Calculations with LDA in VASP are used to identify which of 9 aluminium vacancies has a defect formation energy of 1.7 eV, within 0.3 eV. The candidates are treated one at a time.

Values of the outward shift of the neighbours, known from earlier calculations, are tabulated below for all candidates.

```
candidate	crystal structure	defect	mean outward shift of neighbours (Å)
Al5BP2N4	P3m1	Al vacancy (site 3 of 5), cell of 35 atoms	-0.15
AlIr	R-3m	Al vacancy, cell of 31 atoms	-0.03
Al3InN4	Pm-3m	Al vacancy, cell of 31 atoms	0.18
Al6Sb2As3P	Pmm2	Al vacancy (site 1 of 6), cell of 23 atoms	-0.13
Al3GaO6	R3	Al vacancy (site 3 of 3), cell of 39 atoms	0.17
Al3In2As3P2	R3m	Al vacancy (next to 1 As and 3 P), cell of 29 atoms	-0.06
GaAlN2	P3m1	Al vacancy, cell of 35 atoms	0.22
AlB3As2P2	R3m	Al vacancy, cell of 31 atoms	-0.28
TiNbAl6	C2/m	Al vacancy (next to 8 Al, 2 Nb and 2 Ti), cell of 23 atoms	-0.02
```

The choice is guided by earlier results for aluminium vacancies, in which those with a larger outward shift of the neighbours mostly also have a higher defect formation energy.

Starting with the Al vacancy in Al6Sb2As3P, the calculation gives a defect formation energy of 3.8 eV.

As the value exceeds the target, the next candidate is chosen with a smaller outward shift of the neighbours. This is the Al vacancy in AlB3As2P2 (-0.28 Å), which yields 1.5 eV.

This crystal is therefore the one sought, and the search ends.